Using VASP 6.6.1 with PBEsol, we looked for the biaxial strain in the (0001) plane at which Ti3Co3Si2Ge (P-6) attains a volume per atom of 12.858 Å³, accepting results within 0.020 Å³. Runs are available at -2, -1, 0, +1 and +2 % and at no other settings.

Beginning at +1 %, we find 12.925 Å³.

The value so far is too high. Since stretching a crystal usually gives it more volume, the next run moved to -1 %, which gave 12.675 Å³.

A straight line through the last two runs reaches the target at about +0.5 %. The nearest available setting is 0 %, which gives 12.805 Å³.

None of the settings gives a result within the tolerance. The target, 12.858 Å³, falls between the results for 0 % and +1 %, which sit next to each other in the list. Of these, 0 % comes closer, with 12.805 Å³, while a straight-line estimate between the two gives about +0.4 %.